Problem: find the share of N replaced by C for which the calculated volume per atom of Mn3CuN (Pm-3m) lies within 0.03 Å³ of 10.55 Å³. Method: PBEsol, in Quantum ESPRESSO. Only the following settings are available for runs: 0, 33.3, 66.7 and 100 %.

The first run, at 66.7 %, gives 10.67 Å³.

Too high, but a single point says nothing about the slope. We therefore run at 33.3 %, which gives 10.53 Å³.

That is within the tolerance, and the search is complete.

For the exact value of 10.55 Å³, interpolation between the runs gives a setting of about 38.1 %.